In this section, the biaxial strain in the (0001) plane was sought at which the volume per atom of Li2TaNbS6 (R3) reached 19.23 Å³ to within 0.05 Å³. The runs were made with PBE in GPAW 26.7.0. Only the settings -2, -1, 0, +1 and +2 % were open to calculation.

The value obtained in the first run, at 0 %, was 19.50 Å³. So far the result had been too high. It is known that stretching a crystal usually gives it more volume. The search therefore moved to -2 %, and this gave 19.01 Å³.

A straight line through the two most recent runs met the target at roughly -1.1 %. Since -1 % was the nearest available setting, it was taken next. It gave 19.25 Å³. With this value inside the tolerance, the search was complete after three runs.